### Dependence of the minimum direct gap of InAs (zinc blende) on thickness of a film with (110) faces

For InAs (zinc blende), the aim is a minimum direct gap of 0.774 eV within 0.020 eV, reached by varying the thickness of a film with (110) faces. The runs use r2SCAN in the unnamed plane-wave code. Calculations are available only at the settings 6.5, 10.8, 15.1 and 19.4 Å.

The opening run is made at 6.5 Å and gives 1.157 eV.

The value from the first run, made at the end of the available range, is too high. The search accordingly moves to the settings that remain on one side, beginning with 15.1 Å, which gives 0.780 eV.

With the result inside the tolerance, the search is complete after two runs.